Which of 10 crystals that contain oxygen reaches a density of 6.1 g/cm³, within 0.1 g/cm³? To answer this, I computed the density of one candidate at a time with SevenNet-l3i5 in SevenNet 0.13.0.

The following table lists the mean atomic mass, already known for every candidate.

| candidate | structure | mean atomic mass (u) |
|---|---|---|
| Fe4O5 | Cmcm | 34 |
| LuAlSi2O7 | C2/c | 34 |
| VPb2O4 | I4/mmm | 76 |
| KLaSn2O6 | P4/mmm | 51 |
| Ba2PrSbO6 | Fm-3m | 63 |
| Sr2SiGeO6 | Pmma | 37 |
| CaSO4 | Cmcm | 23 |
| SrNbO3 | P4/mbm | 46 |
| Ta2NbPO10 | Pmm2 | 46 |
| LiTa3O8 | Pmmn | 56 |

I chose candidates using a trend seen in earlier results for crystals that contain oxygen: those with a higher mean atomic mass mostly also have a higher density.

The first candidate was Sr2SiGeO6, for which I obtained a density of 5.7 g/cm³. Since the result is below the target, the next candidate was SrNbO3, with a higher mean atomic mass of 46 u. This gave 5.6 g/cm³. For SrNbO3 the value moved away from the target rather than toward it. The mean atomic mass therefore does not account for everything, but I kept using it as a guide. With the result too low, I selected LiTa3O8, which has a higher mean atomic mass of 56 u. It yielded 6.8 g/cm³. Drawing a straight line through the two most recent points, I expect the target at a mean atomic mass of roughly 50 u. I therefore calculated KLaSn2O6, whose mean atomic mass of 51 u is the closest left, and obtained 6.1 g/cm³. This agrees with 6.1 g/cm³ within the tolerance, so no further candidates needed to be examined.